**Finding the biaxial strain in the (111) plane that gives Si (diamond) the wanted in-plane stress**

For Si (diamond), we look for the biaxial strain in the (111) plane at which the in-plane stress comes to 2.371 GPa, allowing 0.500 GPa either way. We use PBE in CP2K for each calculation. We can only run the calculations at the following settings: -2.4, -1.2, +1.2 and +2.4 %. Values in between are not available.

For a start, we try −1.2 %, which gives −2.666 GPa. The value so far is too low. Since more stretching needs more tensile stress, the next run uses +1.2 %, and it gives 2.458 GPa. This falls within the tolerance, so the search is finished.